Task: determine the biaxial strain in the (0001) plane for which the mean nearest-neighbour distance of Al5BN6 (R3) equals 1.7626 Å to within 0.0008 Å, using PBEsol calculations in SIESTA. The runs are restricted to -0.5, 0, +0.5 and +1 %, and no other settings are available.

We start at 0 % and obtain 1.7644 Å. So far the result is too high, and stretching a crystal usually moves its atoms apart. This points to −0.5 %, where we obtain 1.7603 Å. The target of 1.7626 Å falls between the results for −0.5 % and 0 %, which are adjacent settings, yet neither result is within the tolerance. We therefore report the closest, 0 %, at 1.7644 Å. Linear interpolation between the two places the target at roughly −0.22 %.